# Picking one of the crystals that contain antimony by its transverse speed of sound

Our task is to find a crystal. It should have a transverse speed of sound of 3.203 km/s, within 0.040 km/s. The candidates are 10 crystals that contain antimony, and we calculate them one by one with LDA in VASP 6.6.1.

Before starting, look at the mean atomic mass. The table gives it for all candidates.

```
candidate         structure  mean atomic mass (u)
AlGaIn2Sb2As2          Pmm2                  90.0
Li2TaSbO6                R3                  41.3
Ga4Sb3As              P-43m                  89.9
Ga3InSbP3               R3m                  67.3
IrSbS                Pmn2_1                 115.3
Sb4Te5Se               C2/m                 120.4
Ga2In2SbP3             Cmm2                  73.0
TaSbO5                   Pm                  54.7
Al2In2SbAs3            Amm2                  78.8
ScPdSb         half-Heusler                  91.0
```

Earlier results for crystals that contain antimony show a trend. Those with a higher mean atomic mass mostly have a lower transverse speed of sound. We use this to guide our choice.

1. Let us begin with Ga2In2SbP3. Its transverse speed of sound is 2.656 km/s.
2. The result is below what we want. We turn to TaSbO5, which has a lower mean atomic mass of 54.7 u. Its calculation gives 3.225 km/s.

Here we have found the crystal we were looking for. No more candidates need checking.